In this example, the thickness of a film with (11-20) faces is sought at which the work function of HfNbCN (R3m) reaches 3.69 eV, within 0.02 eV. The question is answered by calculations with PBE in VASP. For this question, the settings at which runs can be carried out are 4.8, 6.4, 8 and 9.6 Å, and no others.

The search is started at 9.6 Å, where 3.34 eV is obtained. The first run was made at an end of the range, and the value obtained was too low. Only the settings on one side therefore remain, so 6.4 Å is tried next. It gives 3.59 eV. The direction of the last step was correct, but a larger change is needed. The calculation is therefore repeated at 4.8 Å, and 3.69 eV is found. The required accuracy has been reached, and the search is finished with three runs.

All runs described above are listed in the table below, in the order in which they were made.

<table>
<tr><th>thickness (Å)</th><th>work function (eV)</th></tr>
<tr><td>9.6</td><td>3.34</td></tr>
<tr><td>6.4</td><td>3.59</td></tr>
<tr><td>4.8</td><td>3.69</td></tr>
</table>